Using PET-OMAD-S+D3(BJ) in UPET 0.3.1, we calculate the formation energy of 14 crystals that contain aluminium, one at a time, until we find one at −0.2069 eV/atom within 0.0500 eV/atom.

From earlier calculations, we already know the mean nearest-neighbour distance of each candidate. The table below lists these values.

| candidate | structure | mean nearest-neighbour distance (Å) |
|---|---|---|
| Al4GaP5 | Cm | 2.34 |
| Al6GaAs6P | Imm2 | 2.42 |
| InAlSb2 | R3m | 2.67 |
| Al4As3P | Amm2 | 2.39 |
| Sc2Al3InN6 | Amm2 | 2.03 |
| Al2In2Sb3As | Cmm2 | 2.58 |
| Al3GaSb2As2 | Pm | 2.48 |
| Al3GaTeSe3 | Cm | 2.47 |
| Al5InN6 | R32 | 1.91 |
| AlIn5N6 | P3m1 | 2.07 |
| AlIn4Sb3P2 | R3m | 2.62 |
| InAlN2 | Pmc2_1 | 1.95 |
| Al2BSb2As | I-4m2 | 2.38 |
| AlGa2BiN4 | Pm | 1.95 |

We can use what earlier results tell us about crystals that contain aluminium. In these, the ones with a larger mean nearest-neighbour distance mostly also have a higher formation energy, and this steers the search.

The search opens with AlIn4Sb3P2, whose calculated formation energy is −0.0106 eV/atom. That is too high, so next we take a crystal with a smaller mean nearest-neighbour distance: Al3GaSb2As2, whose mean nearest-neighbour distance is 2.48 Å. It gives −0.1783 eV/atom. With that, this crystal meets the target of −0.2069 eV/atom, and no further candidates need checking.